## VC (rock salt): reaching a set volume per atom by adjusting biaxial strain in the (001) plane

The aim of this search is the biaxial strain in the (001) plane that brings the volume per atom of VC (rock salt) to 8.743 Å³ within 0.030 Å³. All runs use rev-vdW-DF2 in CP2K. For this question I am limited to the settings -2, -1, 0, +1 and +2 %, and I cannot place runs between them.

My first calculation was at 0 %. The result is 8.899 Å³. The value so far was too high. Since stretching a crystal usually gives it more volume, I moved to -1 %, on the side this points to, and obtained 8.759 Å³. With that, the target of 8.743 Å³ is met within the tolerance, after two runs in total.